The task is to locate the strain along [111] under uniaxial stress for which the Fermi velocity of CrN (rock salt) equals 2.221 ×10⁵ m/s, with a tolerance of 0.008 ×10⁵ m/s. All runs use PBE in VASP. Because the runs were restricted to -3, -2, -1 and 0 %, intermediate settings are not considered here.

For the first run, at 0 %, the value obtained is 2.146 ×10⁵ m/s. Because the opening run at the extreme end of the range already produced a value below the target, the search could move in one direction only. At -2 % the result was 2.216 ×10⁵ m/s. In total two runs were needed, as this result falls within the tolerance.